### Searching crystals that contain lutetium for a target band gap

Calculations with r2SCANh in VASP, performed for one candidate at a time, were used to find which of 11 crystals that contain lutetium has a band gap of 0.636 eV, within 0.090 eV. The crystal structures used here had previously been relaxed with PBE. The mean atomic mass of each candidate is already known and listed below.

| candidate | mean atomic mass (u) |
|---|---|
| NaLuBiI (P4/mmm) | 133.5 |
| La2LuAlO6 (Pm) | 57.6 |
| LuGaO3 (R32) | 58.5 |
| LuScO3 (R32) | 53.6 |
| LuYO3 (R32) | 62.4 |
| LuInO3 (R32) | 67.6 |
| La2LuScO6 (Pm) | 59.4 |
| LuScSi2O7 (C2) | 35.3 |
| LuYAl2O6 (P-3m1) | 41.4 |
| La2LuYO6 (Pm) | 63.8 |
| LuScSiGeO7 (P1) | 39.3 |

The choice of the next candidate was based on earlier results for crystals that contain lutetium, in which a higher mean atomic mass mostly accompanies a smaller band gap.

Starting with La2LuScO6, we obtain a band gap of 4.700 eV.

Being too high, the value calls for a higher mean atomic mass. For NaLuBiI, with 133.5 u, the result is 0.606 eV.

This value for NaLuBiI, 0.606 eV, meets the target, completing the search.